**Screening crystals that contain silver for a crystal with a given transverse speed of sound**

We want to find, among 10 crystals that contain silver, one whose transverse speed of sound is 1.39 km/s to within 0.05 km/s. Each candidate is calculated in turn with PET-OMat-S in UPET. The following table gives the mean nearest-neighbour distance of the candidates, as found in earlier calculations.

| candidate | mean nearest-neighbour distance (Å) |
|---|---|
| GaCuAg5Sn (Amm2) | 2.8781 |
| Cu3Ag3Sn2 (Amm2) | 2.7523 |
| AgAu3 (Cu3Au type) | 2.9350 |
| CuAgIrRu (P4mm) | 2.6592 |
| Al9CuAg2 (P4/mmm) | 2.8065 |
| CuAg (P3m1) | 2.6260 |
| Ni2AgRh (P3m1) | 2.5353 |
| Co2CuAg3 (P2/m) | 2.5975 |
| InCu2Ag (P-3m1) | 2.7401 |
| Ag12Sn3Sb (Fmm2) | 2.9774 |

Since earlier results for crystals that contain silver show that a larger mean nearest-neighbour distance mostly goes with a lower transverse speed of sound, this trend serves as a guide in the search.

The search opens with Ni2AgRh, whose transverse speed of sound is 2.41 km/s. This is too high, so we turn to a crystal with a larger mean nearest-neighbour distance: GaCuAg5Sn, with 2.8781 Å. It gives 1.23 km/s. A straight line through the last two results puts the target at a mean nearest-neighbour distance of about 2.8316 Å. Of the remaining candidates, Al9CuAg2 comes nearest with 2.8065 Å, and it gives 1.26 km/s. This is too low, so we turn to a crystal with a smaller mean nearest-neighbour distance: InCu2Ag, with 2.7401 Å. It gives 1.48 km/s. Following a straight line through the previous two results leads to a mean nearest-neighbour distance of about 2.7673 Å, so the next candidate is Cu3Ag3Sn2, at 2.7523 Å. It gives 1.41 km/s. The result agrees with 1.39 km/s within the tolerance, so this is the crystal that was sought.